Among 14 point defects in crystals that contain titanium, we look for one with a change in volume per atom of 1.4 %, within 0.2 %. We calculate candidates one by one with r2SCAN+D3(BJ) in VASP. We already know the distance to the site's neighbours of each candidate from previous calculations. The values are as follows.

| candidate | crystal structure | defect | mean distance to neighbours (Å) |
|---|---|---|---|
| ZrTiSe2S2 | Pm | As-doped, cell of 24 atoms | 2.6052 |
| TiPtS4 | P-3m1 | Cl-doped, cell of 24 atoms | 2.5528 |
| TiS3 | P2_1/m | 12.5% Sc | 2.6247 |
| TiSnSe4 | P2/m | Bi-doped, cell of 24 atoms | 2.8566 |
| TiPt3Se7S | Pm | 14.3% Br | 2.7492 |
| TiSeS | P-3m1 | Br-doped, cell of 24 atoms | 2.6617 |
| TiSnTe2S2 | P3m1 | Ga-doped, cell of 24 atoms | 2.4062 |
| ZrTiSeS3 | P3m1 | Hf-doped, cell of 24 atoms | 2.5208 |
| ZrHfTi2Se8 | P3m1 | 12.5% P | 2.4732 |
| ZrTiTeSe3 | Pm | Hf-doped, cell of 24 atoms | 2.6916 |
| HfTiTe2Se2 | P3m1 | Ga-doped, cell of 24 atoms | 2.7236 |
| TiMoS4 | P-6m2 | N-doped, cell of 24 atoms | 1.9219 |
| TiSn2S6 | P-3m1 | Zr-doped, cell of 36 atoms | 2.5638 |
| Hf2TiS6 | P-3m1 | 12.5% In | 2.5908 |

For point defects in crystals that contain titanium, earlier results link a larger distance to the site's neighbours to a larger change in volume per atom in most cases. We let this steer the search.

First we calculate Cl-doped TiPtS4, which gives a change in volume per atom of 0.8 %.

We need a higher value, so we choose As-doped ZrTiSe2S2, with a larger distance to the site's neighbours of 2.6052 Å. Its result is -1.0 %.

Against the rule of thumb, As-doped ZrTiSe2S2 leaves us further from the target, which shows the limits of the distance to the site's neighbours as a guide. We need a higher value, so we choose Bi-doped TiSnSe4, with a larger distance to the site's neighbours of 2.8566 Å. Its result is 7.3 %.

Linear estimate: a distance to the site's neighbours of about 2.6779 Å. Among the remaining crystals, Hf-doped ZrTiTeSe3 (2.6916 Å) comes nearest, and its result is 1.9 %.

We fit a straight line to the last two results and read off a distance to the site's neighbours of about 2.6763 Å. Next is Br-doped TiSeS, whose distance to the site's neighbours of 2.6617 Å is closest. It gives 2.0 %.

Contrary to the rule of thumb, Br-doped TiSeS takes us further from the target. Clearly, the distance to the site's neighbours is not all that counts. We need a lower value, so we choose TiS3 with 12.5% Sc, with a smaller distance to the site's neighbours of 2.6247 Å. Its result is 1.5 %.

With this crystal the search is complete after six runs, since it is the one we are looking for.